## Selecting from sheets that contain tellurium by work function

I wanted to find which of 10 sheets that contain tellurium has a work function of 4.405 eV, within 0.020 eV, calculating the work function for one candidate at a time with PBE+D3(BJ) in Quantum ESPRESSO.

The table below gives the mean nearest-neighbour distance of each candidate, taken from earlier calculations.

```
candidate,form,mean nearest-neighbour distance (Å)
B2TeS2,"turned 180°, S over B",2.046
LaTe3,single layer,3.172
In2Te3,3 layers,2.940
InSbTe3,single layer,2.974
As2TeC2,single layer,2.088
Ge2P2Te,"turned 180°, P over P",2.383
SnTe2,"parallel, Te over a deeper Te",2.982
In3Te4,2 layers,2.942
CuTe,4 layers,2.597
SiTe2,3 layers,2.712
```

Earlier results for sheets that contain tellurium show that those with a larger mean nearest-neighbour distance mostly have a larger work function. I use this to guide the choice.

1. My first calculation was for SnTe2. It gave 4.906 eV.
2. The result is above the target. Next came CuTe, with a smaller mean nearest-neighbour distance of 2.597 Å, which gave 4.416 eV.

That matches the target of 4.405 eV within the tolerance, so this is the crystal I was after.